Using LDA in GPAW, runs at several settings of the share of P replaced by As are made until the formation energy of CsZnBP2O8 (P-1) lies within 0.03 eV/atom of −2.04 eV/atom. The available settings are limited to 0, 25, 50, 75 and 100 %.

The first run, at 0 %, gives −2.51 eV/atom. With the extreme setting already giving too low a value, only settings in one direction are left to test. Next is 50 %, with a result of −2.20 eV/atom. A linear estimate from the last two runs places the target near 76 %. The closest setting that can be run is 75 %, and it gives −2.04 eV/atom. The result lies within the tolerance, so the search stops here.